### Screening sheets that contain bromine for a target ionisation energy

We have 12 sheets that contain bromine and want the one with an ionisation energy of 6.86 eV, allowing 0.08 eV. The ionisation energy is calculated with r2SCAN+D3(BJ) in GPAW 26.7.0 for one candidate at a time.

For each candidate, the band gap is known from earlier calculations, as shown in the table.

\begin{tabular}{lrr}
\hline
candidate & form & band gap (eV) \\
\hline
Mg4I5Br3 & single layer & 4.42 \\
CdGeBr6 & 2 layers & 1.79 \\
ZrBrN & 2 layers & 2.26 \\
ZnCdBr2Cl2 & single layer & 4.23 \\
Bi2BrClO2 & 2 layers & 2.78 \\
MoTe4Br & single layer & 1.29 \\
AuBr & single layer & 2.28 \\
BiBr3 & 2 layers & 3.23 \\
CdBr2 & single layer & 3.98 \\
ZrPbBr6 & 2 layers & 2.98 \\
NbS2Br2 & 2 layers & 1.82 \\
SbBr3 & 4 layers & 2.95 \\
\hline
\end{tabular}

Among sheets that contain bromine, earlier results show the ionisation energy mostly rising with the band gap: a larger band gap usually means a higher ionisation energy. This guides the search.

1. Starting with AuBr, we get an ionisation energy of 5.62 eV.
2. Too low. Next is CdBr2, whose band gap is larger, at 3.98 eV. Its result is 7.58 eV.
3. From a linear estimate based on the last two runs, the target should lie at a band gap near 3.36 eV. The closest candidate left is BiBr3, with 3.23 eV. Its result is 7.36 eV.
4. The result is above the target. We therefore pick a crystal with a smaller band gap, SbBr3 (2.95 eV), and get 6.87 eV.

This is within the tolerance, so this crystal is the one we were looking for.